Calculations with PET-OMAD-S in UPET 0.3.1 are carried out at several settings of shear strain between [001] and [100] in order to determine where the mean nearest-neighbour distance of Ta2MoCN2 (Amm2) reaches 2.0475 Å, within 0.0006 Å. Runs can be carried out at 0, +1.2, +2.4 and +3.6 % only.

A first calculation is carried out at 0 %. It gives 2.0581 Å. With the first run placed at the limit of the range and its value above the target, the choice of direction is fixed. The workflow proceeds to +1.2 %, for which the result is 2.0546 Å. From the last two points, a linear estimate puts the target at roughly +3.6 %. Using +3.6 %, the nearest available setting, the calculation gives 2.0471 Å. This is sufficiently close to 2.0475 Å, and the search concludes at this point.